## Screening crystals of space group Cc by their band gap

Here 12 crystals of space group Cc are checked one at a time for a band gap of 3.48 eV, to within 0.10 eV, using TPSS in VASP. All structures had been relaxed with r2SCAN before these calculations. The mean atomic mass of each candidate is known in advance and listed here.

\begin{tabular}{lr}
\hline
candidate & mean atomic mass (u) \\
\hline
Al3GaP4 & 34.3 \\
Mg2SiGeO6 & 24.5 \\
GaAl3As4 & 56.3 \\
YNbZn2O6 & 40.9 \\
Ca2YNbO6 & 35.8 \\
YNbCd2O6 & 50.3 \\
YNbMn2O6 & 38.8 \\
YMg2NbO6 & 32.6 \\
WSnO5 & 54.6 \\
GaAl3N4 & 25.8 \\
WMoN2 & 77.0 \\
Al3GaSb4 & 79.7 \\
\hline
\end{tabular}

Earlier results for crystals of space group Cc show that those with a higher mean atomic mass mostly have a smaller band gap. We use this to choose the next candidate.

For YNbCd2O6, the first candidate, the calculation gives 2.81 eV. That is too low, so next is a crystal with a lower mean atomic mass. This is YNbZn2O6, at 40.9 u, and it gives 3.24 eV. Drawing a straight line through the last two results, the target should lie near a mean atomic mass of 35.7 u. The closest remaining candidate is Ca2YNbO6 (35.8 u), which gave 3.53 eV. This is the crystal we were looking for, so the search stops here.